The aim is to identify, among 16 films with (100) faces that contain selenium, one whose density of states near the Fermi level equals 1.225 states/eV per atom within 0.030 states/eV per atom. Each candidate is calculated separately in VASP using PBEsol.

Previous calculations give the following values of the mean nearest-neighbour distance for the candidates.

\begin{tabular}{lrrr}
\hline
candidate & crystal structure & film & mean nearest-neighbour distance (Å) \\
\hline
W2SeO3(100) & – & 10 Å, Se at the surface & 2.0393 \\
Ru3W3Se2O10(100) & – & 10 Å, Se at the surface & 1.9887 \\
CuSe2(100) & Pnnm & 7.4 Å & 2.3667 \\
Cu2GeSe3(100) & Imm2 & 6.0 Å & 2.3472 \\
TlAuSe2(100) & I-4m2 & 3.7 Å & 2.5488 \\
Ni6SiSe2(100) & I4mm & 3.5 Å & 2.2720 \\
Si5Se2O8(100) & – & 10 Å, Se at the surface & 1.8547 \\
Ru2SeO3(100) & – & 9 Å, Se at the surface & 1.9982 \\
Ti3Se2S(100) & – & 10 Å, S at the surface & 2.4288 \\
Ti3SeO5(100) & – & 14 Å, Se at the surface & 1.9749 \\
Cu3Se2(100) & P-42\_1m & 9.4 Å & 2.3378 \\
Ti3BSe2(100) & – & 10 Å, B at the surface & 2.2791 \\
Ta3W3Se2O10(100) & – & 10 Å, Se at the surface & 2.0615 \\
Cr2SeO3(100) & – & 9 Å, Se at the surface & 1.9204 \\
V5Se2O8(100) & – & 11 Å, Se at the surface & 1.9160 \\
MgCuSe2(100) & Pmn2\_1 & 4.0 Å & 2.3423 \\
\hline
\end{tabular}

Previous results for films with (100) faces that contain selenium suggest that the density of states near the Fermi level is mostly higher when the mean nearest-neighbour distance is larger, and the candidates are chosen accordingly.

For the first candidate, V5Se2O8(100), the calculation yields 0.461 states/eV per atom. With the value too low, TlAuSe2(100) is chosen next for its larger mean nearest-neighbour distance of 2.5488 Å. The calculation returns 1.233 states/eV per atom. The deviation from the target is within the tolerance, which identifies this crystal as the one sought.